**Finding the thickness of a film with (10-10) faces that gives ZrSiC2 (P6_3mc) a chosen mean nearest-neighbour distance**

At which thickness of a film with (10-10) faces does the mean nearest-neighbour distance of ZrSiC2 (P6_3mc) come to 1.90 Å, within 0.01 Å? We answer this with PBEsol calculations in the unnamed plane-wave code. We can run the calculation at 5.7, 8.6, 11.5 and 14.3 Å, and at no other setting.

The first run is at 11.5 Å. It gives 1.93 Å. Too high. A single run cannot show the direction. The next run is at 8.6 Å. It yields 1.92 Å.

This moved toward the target but did not reach it. The next setting is 5.7 Å, beyond the last. It yields 1.90 Å. This is within the tolerance. The search ends.